We ask at which thickness of a film with (110) faces the mean nearest-neighbour distance of CdS (zinc blende) reaches 2.493 Å, within 0.002 Å, and answer with WC calculations in SIESTA. Here the calculation accepts only a few settings, namely 4.1, 8.3, 12.4 and 16.5 Å.

We start with 16.5 Å and obtain 2.501 Å.

Our first choice is the setting at one end of the range, and the result is too high. Only one side is left to search. We continue with 8.3 Å, which gives 2.483 Å.

We now know the target falls between 8.3 Å and 16.5 Å. At 12.4 Å we obtain 2.493 Å.

With this value inside the tolerance, the search is complete after three runs.

All runs from the steps above appear below, listed in the order we made them.

```
thickness (Å)  mean nearest-neighbour distance (Å)
16.5                                         2.501
8.3                                          2.483
12.4                                         2.493
```